## Which biaxial strain in the (001) plane gives the minimum direct gap we want for BaZr2PbO6 (Pmm2)

We want the biaxial strain in the (001) plane at which BaZr2PbO6 (Pmm2) has a minimum direct gap of 5.11 eV, to within 0.02 eV. To find it we run HSE06@PBE in GPAW at several settings. Keep in mind that the geometries were taken from an LDA relaxation done beforehand. The setup allows runs at -3, -1.5, 0, +1.5 and +3 % and at nothing in between.

At 0 % the result is 4.94 eV. That is too low, and a single run does not tell us which way to go, so we make a second run at −1.5 %. It gives 5.07 eV. Going further in the same direction, we run at −3 % and obtain 5.11 eV. That is within the tolerance, so the search ends here.